Biaxial strain in the (0001) plane needed for a chosen minimum direct gap in GaN (wurtzite)

At which biaxial strain in the (0001) plane does the minimum direct gap of GaN (wurtzite) reach 2.93 eV, within 0.02 eV? Calculations with HSE06@PBE in GPAW are used to find out. Before these calculations, the crystal structures were relaxed with PBEsol. Runs can be done only at 0, +1, +2 and +3 %, and at no other settings.

First up is 0 %, giving 3.21 eV. Run one used an extreme setting, and its value was too high. That leaves settings on one side only, and +1 % comes next, giving 3.09 eV. Drawing a straight line through the last two results puts the target near +2.3 %. We run the nearest available setting, +2 %, and get 2.92 eV. This is close enough to 2.93 eV, and the search ends.